Which biaxial strain in the (010) plane gives Ag2Te (P2_1/c) a density of 8.722 g/cm³, to within 0.020 g/cm³? Calculations with PBEsol in VASP are used to find out. Consider only -4.5, -3, -1.5 and 0 %, since runs at any other setting are not possible here.

Start with −3 %. The result is 8.921 g/cm³. The value so far is too high. Since stretching a crystal usually lowers its density, the next setting is −1.5 %. It gives 8.818 g/cm³.

A straight line through the last two runs reaches the target at about −0.1 %. The nearest available setting is 0 %, which gives 8.710 g/cm³. This meets the target of 8.722 g/cm³ within the tolerance. The search ends after three runs.

For reference, every run is collected in the following table, in order of execution.

\begin{tabular}{lr}
\hline
strain (\%) & density (g/cm³) \\
\hline
-3 & 8.921 \\
-1.5 & 8.818 \\
0 & 8.710 \\
\hline
\end{tabular}